**Which of the crystals of space group Imm2 has the wanted minimum direct gap**

Here is how I searched 10 crystals of space group Imm2 for a minimum direct gap of 0.538 eV, within 0.100 eV. The runs used r2SCAN in VASP, one candidate at a time. Earlier calculations give the volume per atom for each candidate:

```
candidate   volume per atom (Å³)
Cd3Se2S                   27.706
Zn3CdHgSe5                25.182
LaScAl2O6                 10.270
AlGa6Sb7                  28.951
Si3Ge3N8                   9.075
Si4GeSn                   22.578
Zn2BeSe2S                 19.762
In5As4P                   27.924
In3SbP2                   28.569
Al2InAs3                  24.541
```

Among crystals of space group Imm2, a larger volume per atom mostly goes with a smaller minimum direct gap. That guides the choice here.

The first candidate was LaScAl2O6. Its minimum direct gap came out at 4.162 eV.

The result was above the target. So I went to a larger volume per atom and chose AlGa6Sb7 (28.951 Å³). That gave 0.575 eV.

That matches 0.538 eV within the tolerance. This is the one. It took two runs.